**Looking through films with (11-20) faces for the surface energy we are after**

We have 9 films with (11-20) faces. We want one with a surface energy of 0.56 J/m², give or take 0.06 J/m². Each candidate is calculated separately with MACE-MPA-0 in MACE 0.3.16. The table below lists the mean nearest-neighbour distance for each candidate. These values come from earlier calculations.

```
candidate	crystal structure	film	mean nearest-neighbour distance (Å)
Ga2CO(11-20)	R3m	4.9 Å	1.916
Cd3TeS2(11-20)	P-3m1	4.0 Å	2.531
Al6Ni(11-20)	R-3m	5.6 Å	2.594
VAlC2(11-20)	P3m1	6.8 Å	1.901
ZrHgS3(11-20)	R-3c	13.2 Å	2.439
CuBi(11-20)	NiAs type	8.8 Å	2.671
HfVN2(11-20)	P-6m2	5.9 Å	2.017
AlNiCu(11-20)	P3m1	5.3 Å	2.389
ScInO3(11-20)	R3c	5.5 Å	2.050
```

Earlier results for films with (11-20) faces show a trend. Those with a larger mean nearest-neighbour distance mostly have a lower surface energy. We use this to guide the choice. We start with HfVN2(11-20). The result is 1.82 J/m². Above target. We go to Al6Ni(11-20), with its larger mean nearest-neighbour distance of 2.594 Å, and get 1.05 J/m². Too high. We move to CuBi(11-20), whose mean nearest-neighbour distance is larger at 2.671 Å. That gives 0.52 J/m². This meets 0.56 J/m² within the tolerance. So the search has found its crystal.